Locating a crystal of required minimum direct gap among crystals that contain hafnium

Which of 14 crystals that contain hafnium has a minimum direct gap of 2.190 eV, within 0.200 eV? The minimum direct gap is calculated with PBEsol in VASP, one candidate at a time. The table below gives the mean nearest-neighbour distance of every candidate, taken from earlier calculations.

<table>
<tr><th>candidate</th><th>structure</th><th>mean nearest-neighbour distance (Å)</th></tr>
<tr><td>MgHf2CdO6</td><td>R3</td><td>2.05</td></tr>
<tr><td>ZrHf2TiO8</td><td>P-42m</td><td>1.99</td></tr>
<tr><td>HfTi3O8</td><td>Pm</td><td>1.86</td></tr>
<tr><td>HfSiGe2O8</td><td>C2</td><td>1.71</td></tr>
<tr><td>ZrHf2Pb3O9</td><td>Cm</td><td>2.11</td></tr>
<tr><td>ZrHfTiSiSe8</td><td>I-4</td><td>2.45</td></tr>
<tr><td>HfTiO4</td><td>P4/mmm</td><td>2.11</td></tr>
<tr><td>Mg4HfTiSe8</td><td>P222_1</td><td>2.56</td></tr>
<tr><td>ZrHf3O8</td><td>P-42m</td><td>2.06</td></tr>
<tr><td>Zr2HfTiO8</td><td>R3m</td><td>2.12</td></tr>
<tr><td>Hf2TiSiO8</td><td>I-4m2</td><td>1.78</td></tr>
<tr><td>HfSi3O8</td><td>C2/m</td><td>1.81</td></tr>
<tr><td>Zr2HfTiSe8</td><td>P-42m</td><td>2.57</td></tr>
<tr><td>HfTiO4</td><td>P-42_1m</td><td>1.97</td></tr>
</table>

For crystals that contain hafnium, earlier results suggest that a larger mean nearest-neighbour distance usually comes with a smaller minimum direct gap, so the choice follows that trend. The search begins with Zr2HfTiSe8, and the result is 0.236 eV. The value is too low. Moving to a smaller mean nearest-neighbour distance, we calculate Zr2HfTiO8, whose mean nearest-neighbour distance is 2.12 Å, and obtain 2.073 eV. This matches the target of 2.190 eV within the tolerance. The crystal sought has been found.